### Adjusting the share of Mo replaced by Hf to set the lattice parameter c of TiTa3Mo4 (Cmm2)

Let us ask at what share of Mo replaced by Hf the lattice parameter c of TiTa3Mo4 (Cmm2) equals 17.7947 Å, allowing a tolerance of 0.0020 Å. The answer comes from calculations with PBEsol, made in VASP. Calculations are available only at the following settings: 0, 6.25, 12.5 and 25 %.

Starting at 12.5 %, we find 17.8279 Å.

Too high, then. To learn which way the value moves, a second run is made at 6.25 %, yielding 17.7935 Å.

The result meets the target of 17.7947 Å within the tolerance, which ends the search after two runs.